# Tuning the strain normal to the plane of CuSe (P6_3/mmc) by adjusting the biaxial strain in the (0001) plane

For CuSe (P6_3/mmc), the aim is a strain normal to the plane of 0.592 % within 0.100 %. The biaxial strain in the (0001) plane is varied, and each setting is calculated with LDA in CP2K. We were able to run the calculations at -2.4, -1.2, +1.2 and +2.4 %, and at no other settings.

At +1.2 %, the starting point, the result is −0.504 %. With the value too low, the choice of the next setting follows from the fact that a crystal that is stretched in a plane usually gets thinner across it. Accordingly, −1.2 % is tried next, and it yields 0.545 %. This lies within the tolerance, which completes the search.